This search looks for the strain along [11-20] under uniaxial stress at which the density of MgZnO2 (R-3m) equals 5.40 g/cm³, to within 0.01 g/cm³. All runs are done with rigid-ion Morse in LAMMPS. The available settings are -1.5, 0, +1.5 and +3 %, and no others can be run.

The first run, at 0 %, gives 5.44 g/cm³. The current result is too high, and stretching a crystal usually lowers its density. The search therefore continues with +3 %, which gives 5.36 g/cm³. A straight line through the last two points crosses the target at about +1.5 %. Of the available settings, +1.5 % is nearest. It gives 5.40 g/cm³. This is within the tolerance, and the search ends after three runs.